The aim of this part was to find the biaxial strain in the (001) plane at which the volume per atom of Th2SbN2 (I4/mmm) reached 22.44 Å³, within 0.04 Å³. To answer this, calculations were run with r2SCAN+SOC in the unnamed code. We were able to run the calculations at -3, -2, -1 and 0 % and at no other settings.

The first run, at 0 %, gave 22.68 Å³.

At this point the value was too high. From physics, stretching a crystal usually gives it more volume. Following this, -2 % was run next and gave 22.14 Å³.

A linear estimate based on the last two runs gave about -0.9 %. The run at the nearest available setting, -1 %, gave 22.41 Å³.

The result was within the tolerance, and the search ended here after three runs.